**A target transverse speed of sound among crystals of four elements**

The task: find, among 11 crystals of four elements, a crystal whose transverse speed of sound is 1.392 km/s within 0.090 km/s. We run MACE-MPA-0 in MACE, one candidate at a time. This table gives the known mean atomic mass for every candidate.

| candidate | mean atomic mass (u) |
|---|---|
| GaInAsN (Pc) | 68.4 |
| Ta2CuHgO6 (R32) | 72.2 |
| AlInC3N6 (R3c) | 23.8 |
| TiRuWN3 (Pm) | 62.5 |
| AlIn3Cu4O8 (P2/m) | 47.1 |
| TaNbAl12Mo2 (Pmmm) | 49.3 |
| Co2NiPt5Si8 (Cm) | 86.0 |
| Ba3Nb2SnO9 (P-3m1) | 57.4 |
| TlCdSbS (R3m) | 117.7 |
| TaNbAl2O8 (Immm) | 38.0 |
| Mg2CuHg3O6 (C2/m) | 67.5 |

In earlier results for crystals of four elements, the transverse speed of sound was mostly lower where the mean atomic mass was higher. This tells us which candidate to try next.

Starting with GaInAsN, we get 2.125 km/s. Since that is too high, we choose Co2NiPt5Si8, with a higher mean atomic mass of 86.0 u, and obtain 2.788 km/s. Against the rule of thumb, Co2NiPt5Si8 landed further from the target. The mean atomic mass clearly is not the whole story, so we keep going. Since that is too high, we choose TlCdSbS, with a higher mean atomic mass of 117.7 u, and obtain 1.417 km/s. That is close enough to 1.392 km/s. This crystal is the answer, and the search took three runs.